A target density among crystals of space group P2/m

The workflow calculates the density of 14 crystals of space group P2/m, one at a time. It stops when a result lies within 0.20 g/cm³ of 2.87 g/cm³. The calculations use PBE+D3(BJ) in VASP.

For all candidates, the mean atomic mass is known in advance. It is listed in the following table.

| candidate | mean atomic mass (u) |
|---|---|
| MgZnCl4 | 38.6 |
| Mo2Se3S | 76.8 |
| ZrSnSe2S2 | 72.0 |
| CaMgCd2Cl8 | 47.7 |
| Bi4Sb4Te5Se7 | 125.7 |
| ZrSnTe4 | 120.1 |
| LaVSe4 | 84.3 |
| NbAlSb2Cl2 | 72.4 |
| Hf3TiTe8 | 133.7 |
| PtSnSe4 | 104.9 |
| HfSnTe2S2 | 102.8 |
| ZrHfTiSnS8 | 57.7 |
| ZrTiTe4 | 108.2 |
| Zr2HfTiTe8 | 119.1 |

Among crystals of space group P2/m, a higher mean atomic mass mostly goes with a higher density. The search uses this to choose the next candidate. The first candidate is Mo2Se3S. Its density comes out as 6.67 g/cm³. This result is too high. The next candidate therefore has a lower mean atomic mass. It is MgZnCl4, with a mean atomic mass of 38.6 u. Its result is 2.97 g/cm³. This is the crystal the search was looking for. It was found after two runs.